Finding the biaxial strain in the (001) plane that gives CdCuAgSiTe4 (I-4) a chosen band gap

We want to know at which biaxial strain in the (001) plane the band gap of CdCuAgSiTe4 (I-4) comes to 1.15 eV, allowing a deviation of 0.01 eV. Calculations with mTASK in VASP give the answer. The structures used here come from an earlier relaxation with HSE06, not with the method of the present calculations. Keep in mind that the settings are fixed in advance. Only -0.8, 0, +0.8 and +1.6 % can be used.

We start at -0.8 %. This gives 1.29 eV. The first run was made at an extreme setting, and the result was above the target. This leaves settings on one side only. We therefore try +0.8 % next and obtain 1.19 eV. A straight line through the last two runs reaches the target at about +1.44 %. The nearest available setting is +1.6 %, which gives 1.15 eV. With this result close enough to 1.15 eV, the search ends after three runs.